At which biaxial strain in its plane does the band gap of Ga2In2TeSe3 (single layer) reach 1.200 eV, to within 0.002 eV? Calculations with WC in GPAW can answer that. Before these calculations, the crystal structures had been relaxed with PBEsol. The calculations can only be run at a fixed set of settings: 0, +0.75, +1.5 and +3 %.

To begin with, a calculation at +3 % yields 1.028 eV.

A shortfall at the very edge of the range tells us where not to look. The search therefore continues on the one remaining side with +1.5 %, which returns 1.194 eV.

That was a move in the right direction, only too short. A run further on, at +0.75 %, yields 1.199 eV.

Close enough: the search is complete.